Target maximum zone-centre phonon frequency without LO shift of MgSiO3 (R-3) by varying the biaxial strain in the (0001) plane

Using LAMMPS 22 Jul 2025 and rigid-ion Morse, we sought the biaxial strain in the (0001) plane at which the maximum zone-centre phonon frequency without LO shift of MgSiO3 (R-3) comes to 903 cm⁻¹, with a tolerance of 2 cm⁻¹. The calculations are limited to -1.5, 0, +1.5 and +3 %.

A first calculation at 0 % yields 919 cm⁻¹. That is too high, and one run does not show which way to go, so a second run follows at -1.5 %. It gives 932 cm⁻¹. From a straight line through the last two runs, the estimate is +1.8 %. The run at +1.5 %, nearest to it, gives 904 cm⁻¹. That is within tolerance, so no further run is needed. The search took three runs.